### Log: band gap of GaSe (R3m) as a function of share of Se replaced by S

Goal: a band gap of 1.190 eV for GaSe (R3m), within 0.030 eV, by tuning the share of Se replaced by S. Calculations: LDA in CP2K. For this, I am restricted to runs at 0, 25, 50, 75 and 100 %.

I started at 25 % and got 0.902 eV. Too low. With a single point I cannot tell the direction, so I tried 50 % as well and got 1.066 eV. A straight line through the last two runs reaches the target at about 69 %. The nearest setting available is 75 %, which gives 1.195 eV. Good enough: the result is within tolerance, and I made three runs in total.